**Biaxial strain in the (0001) plane as a control parameter for the minimum direct gap of Si3Ge3N8 (R3)**

It is to be determined at which biaxial strain in the (0001) plane the minimum direct gap of Si3Ge3N8 (R3) reaches 4.632 eV, within 0.030 eV. This is answered by calculations with HSE06@PBE in GPAW. The crystal structures used here had been relaxed beforehand with LDA. Runs are restricted to the settings -1.6, -0.8, 0, +0.8 and +1.6 %.

The initial setting is +1.6 %, for which the calculation gives 4.381 eV. With the first run made at a limit of the range and its value too low, settings on only one side are left for consideration. +0.8 % is selected next. The result is 4.616 eV. This result is accepted as within the tolerance, and the search is concluded.